Target: an elastic constant C11 of 160 GPa within 10 GPa, among 12 crystals that contain titanium. Each candidate was calculated individually with PET-OMat-S using UPET.

For each candidate, the formation energy is available from earlier calculations and is given in the following table.

```json
[
  {"candidate": "Ti2VN3", "structure": "I4/mmm", "formation energy (eV/atom)": -1.53},
  {"candidate": "Ti4CoNiRh2", "structure": "P4/mmm", "formation energy (eV/atom)": -0.54},
  {"candidate": "HfTi4CN4", "structure": "R3m", "formation energy (eV/atom)": -1.61},
  {"candidate": "TiNbAl2", "structure": "I4/mmm", "formation energy (eV/atom)": -0.39},
  {"candidate": "TiCuPbH6", "structure": "F-43m", "formation energy (eV/atom)": 0.23},
  {"candidate": "Y2TiGe2", "structure": "P4/mbm", "formation energy (eV/atom)": -0.73},
  {"candidate": "Ti2Mo2CN3", "structure": "P3m1", "formation energy (eV/atom)": -0.80},
  {"candidate": "TiPdSi4", "structure": "R-3m", "formation energy (eV/atom)": -0.30},
  {"candidate": "TiGa2Ag", "structure": "I-4m2", "formation energy (eV/atom)": -0.15},
  {"candidate": "HfTiVN3", "structure": "P3m1", "formation energy (eV/atom)": -1.52},
  {"candidate": "TiAlAg2", "structure": "P4/mmm", "formation energy (eV/atom)": -0.04},
  {"candidate": "Ti2SiC", "structure": "R-3m", "formation energy (eV/atom)": -0.74}
]
```

Earlier results for crystals that contain titanium show that those with a higher formation energy mostly have a lower elastic constant C11. This trend guided the choice of candidates. The calculation for HfTiVN3, taken first, yields 390 GPa. Since the value exceeds the target, Ti4CoNiRh2 was taken next because of its higher formation energy of -0.54 eV/atom. The result is 181 GPa. The linear estimate from the last two results is a formation energy of about -0.44 eV/atom. The closest remaining candidate is TiNbAl2, with -0.39 eV/atom, and it yields 178 GPa. The value lies above the target. TiPdSi4, whose formation energy is higher at -0.30 eV/atom, was calculated next and gives 160 GPa. This crystal meets the criterion, and the search stops here.